**Locating a crystal with a set longitudinal speed of sound among crystals that contain zirconium**

Objective: a longitudinal speed of sound of 7.418 km/s ± 0.100 km/s among 12 crystals that contain zirconium. Method: SevenNet-l3i5 in SevenNet, one candidate per run. For each candidate, the mean nearest-neighbour distance from earlier calculations is as follows.

| candidate | structure | mean nearest-neighbour distance (Å) |
|---|---|---|
| ZrAl3 | Cu3Au type | 2.90 |
| Ba2ZrRuO6 | P4/mmm | 2.22 |
| CaZrPd2Sn2 | R3m | 2.73 |
| Zr3HfZn4O12 | R3 | 2.02 |
| Ca4Zr4S7O5 | P1 | 2.22 |
| Sc2ZrAs2S2 | Pmmm | 2.64 |
| ZrNbO4 | R-3m | 2.20 |
| Zr2HfN3 | P-3m1 | 2.26 |
| ZrHf2NbN4 | I-4m2 | 2.23 |
| ZrTi2TaN4 | C2/m | 2.14 |
| LuYZrTa | Pmm2 | 3.10 |
| ZrHfCo2Ni2Si4 | C2/m | 2.37 |

Among crystals that contain zirconium, a larger mean nearest-neighbour distance has mostly gone with a lower longitudinal speed of sound in earlier results, and the search uses this to choose the next candidate.

The search begins with Sc2ZrAs2S2, for which the result is 5.756 km/s.

This is too low, so a crystal with a smaller mean nearest-neighbour distance is next: ZrNbO4, with 2.20 Å. It gives 7.381 km/s.

This is the crystal that was looked for, and the search ends.